**A target density of states near the Fermi level among films that contain scandium**

Which of 11 films that contain scandium has a density of states near the Fermi level of 1.06 states/eV per atom, within 0.03 states/eV per atom? We calculate the density of states near the Fermi level for one candidate at a time, using PBE in GPAW 26.7.0. Before we begin, it helps to see what is known. Earlier calculations give the following mean nearest-neighbour distances for the candidates.

| candidate | crystal structure | film | mean nearest-neighbour distance (Å) |
|---|---|---|---|
| ScZnAlPd(110) | F-43m | 4.5 Å | 2.6315 |
| YScP2(001) | – | 11 Å, Y at the surface | 2.6533 |
| Sc2Hf3Ta3(0001) | – | 10 Å, Ta at the surface | 2.8863 |
| ScAuGe(11-20) | P6_3mc | 4.4 Å | 2.7147 |
| YSc3Pb2(10-10) | – | 9 Å, Y at the surface | 3.0276 |
| ScAgAu(100) | – | 7 Å, Au at the surface | 2.8034 |
| BaScSiGe(010) | Amm2 | 8.5 Å | 2.7532 |
| ScZrHf2Si4(100) | – | 11 Å, Sc at the surface | 2.6092 |
| Sc2Te2Se(11-20) | P-6m2 | 6.5 Å | 2.7129 |
| ScCu3(100) | I4/mmm | 7.9 Å | 2.6271 |
| ScTaGa2Si2(100) | C2 | 8.9 Å | 2.5677 |

For films that contain scandium, earlier results suggest a pattern. Where the mean nearest-neighbour distance is larger, the density of states near the Fermi level is mostly higher as well. We let this guide the search.

Our first calculation is for YSc3Pb2(10-10). The density of states near the Fermi level is 1.57 states/eV per atom. The value is above the target. We therefore choose Sc2Hf3Ta3(0001), which has a smaller mean nearest-neighbour distance of 2.8863 Å, and obtain 1.20 states/eV per atom. Following the straight line through the last two results leads to a mean nearest-neighbour distance near 2.8328 Å. The best match left is ScAgAu(100), at 2.8034 Å. Its value is 0.77 states/eV per atom. In all, three runs were made, and none produced the crystal we were after. The rule that steered the search, read together with these results, places the wanted mean nearest-neighbour distance between 2.8034 Å and 2.8863 Å. No untried candidate has a value there. The closest was Sc2Hf3Ta3(0001), at 1.20 states/eV per atom.